We search 9 films with (001) faces for an ionisation energy of 6.710 eV, within 0.100 eV, calculating one candidate at a time with HSE06 in Quantum ESPRESSO 7.5. A relaxation with PBE preceded these calculations and fixed the structures. Earlier calculations give the band gap of each candidate:

| candidate | crystal structure | film | band gap (eV) |
|---|---|---|---|
| CsAg2Cl3(001) | – | 11 Å, Ag at the surface | 2.6 |
| KBH4(001) | F-43m | 10.0 Å | 6.9 |
| ScN(001) | rock salt | 6.8 Å | 1.2 |
| SrS(001) | rock salt | 12.1 Å | 3.6 |
| LuN(001) | rock salt | 14.3 Å | 1.2 |
| CaBr2(001) | – | 11 Å, Ca at the surface | 5.2 |
| AlPO4(001) | P2_1 | 9.0 Å | 5.4 |
| Sr2Ca3Br10(001) | – | 11 Å, Sr at the surface | 5.1 |
| CsCl(001) | – | 11 Å, Cs at the surface | 5.7 |

Previous work on films with (001) faces shows that their band gaps and ionisation energies mostly increase together, which guides the selection.

Starting with SrS(001), we obtain an ionisation energy of 5.174 eV. Too low. The next candidate should have a larger band gap, so we take AlPO4(001) (5.4 eV). Its result is 9.072 eV. To lower the result, we choose Sr2Ca3Br10(001), whose band gap of 5.1 eV is smaller. The calculation gives 6.761 eV. This result lies within the tolerance, which identifies the crystal being searched for.